Calculations with PBEsol in VASP are used to find the share of Se replaced by S that brings the volume per atom of GaCuSe2 (P4/mmm) to 15.264 Å³, within 0.100 Å³. Calculations are available only at the following settings: 0, 25, 50, 75 and 100 %.

The first run, at 50 %, gives 16.586 Å³.

The result lies above the target, and one run cannot show which way to move. The run at 0 % gives 17.845 Å³.

The last step went the wrong way, so the next run is on the other side, at 75 %. It gives 16.012 Å³.

Moving further in the same direction, the run at 100 % gives 15.322 Å³.

The target of 15.264 Å³ is thus met within the tolerance, and the search stops here.

The runs appear in the table below in the order in which they were carried out.

\begin{tabular}{lr}
\hline
share replaced (\%) & volume per atom (Å³) \\
\hline
50 & 16.586 \\
0 & 17.845 \\
75 & 16.012 \\
100 & 15.322 \\
\hline
\end{tabular}